**Looking through crystals that contain lead for a given effective hole mass**

Using SCAN in VASP 6.6.1, we calculate the effective hole mass of 13 crystals that contain lead one at a time until one comes to 0.30 mₑ, within 0.07 mₑ.

For each candidate, the minimum direct gap is available from previous calculations and is listed below.

```
candidate          structure  minimum direct gap (eV)
Na2PbO2                 C2/c                    2.260
KPbBr3                  Pnma                    3.688
PbTe               rock salt                    0.922
Ba2TiPbO6             P4/mmm                    1.527
BaZr2PbO6               Amm2                    4.237
Pb4Se3S                P-6m2                    1.328
PbTiO3      cubic perovskite                    2.021
CsPbBr3     cubic perovskite                    1.899
ZrAl2PbO6                R32                    3.133
Pb2SeSO6                  Pm                    3.385
TaPb2BiO6               C2/m                    2.452
LaTiAlPbO6             F-43m                    3.128
Si2SnPbO8               Cmmm                    1.383
```

To choose the next candidate, we rely on a trend seen in earlier results for crystals that contain lead: a larger minimum direct gap mostly comes with a larger effective hole mass.

We start with Na2PbO2, which gives 5.42 mₑ. The value is too high. PbTe has a smaller minimum direct gap, namely 0.922 eV, so it comes next, giving 0.11 mₑ. Drawing a straight line through the last two points, we expect the target at a minimum direct gap of roughly 0.970 eV. Pb4Se3S, with 1.328 eV, is nearest among those left. Its result is 0.26 mₑ. This crystal meets the target of 0.30 mₑ within the tolerance, which ends the search after three runs.